**Target band gap: a search through crystals of space group P3m1**

Of 10 crystals of space group P3m1, one was sought with a band gap of 2.37 eV, within 0.10 eV. The band gap was calculated candidate by candidate, using LDA in the unnamed code.

Listed below is the mean atomic mass of each candidate, known in advance.

| candidate | mean atomic mass (u) |
|---|---|
| PbI2 | 154 |
| TiSeS | 53 |
| MgZnO2 | 30 |
| Hg3Se2S | 132 |
| MgO | 20 |
| CdZnS2 | 60 |
| Al2Ga3N5 | 33 |
| InGa3N4 | 48 |
| SnSeS | 77 |
| ZrSeS | 67 |

Among crystals of space group P3m1, a higher mean atomic mass had mostly gone with a smaller band gap in earlier results. The search was steered by this. A first calculation on Hg3Se2S gave a band gap of 0.00 eV. To bring the value up toward the target, a lower mean atomic mass was tried: InGa3N4, at 48 u, which gave 0.85 eV. Since the value was too low, the next candidate needed a lower mean atomic mass. MgO, at 20 u, was run and gave 3.66 eV. Fitting a straight line to the last two results pointed to a mean atomic mass of about 33 u. Next was Al2Ga3N5, with 33 u, the nearest available. Result: 2.39 eV. That matched the target of 2.37 eV within the tolerance, and the search among crystals stopped here.